Determination of the biaxial strain in the (0001) plane at which TaSe2 (P6_3/mmc) attains a specified volume per atom

This entry determines, by calculations with PBE+D3(BJ) in GPAW, the biaxial strain in the (0001) plane that brings the volume per atom of TaSe2 (P6_3/mmc) to 20.179 Å³ within 0.080 Å³. The available runs are limited to the settings -3.6, -2.4, -1.2 and 0 %.

The search begins at −2.4 %, which gives 20.015 Å³. Given that stretching a crystal usually gives it more volume, a value that is too low points towards 0 %. The run at that setting gives 20.810 Å³. The results at −2.4 % and 0 % lie on either side of the target. A run at the intermediate setting −1.2 % gives 20.413 Å³. Between the adjacent settings −2.4 % and −1.2 % the result passes through the target of 20.179 Å³, but neither value is within the tolerance. The best available is −2.4 %, at 20.015 Å³. By linear interpolation the target would be reached at about −1.9 %.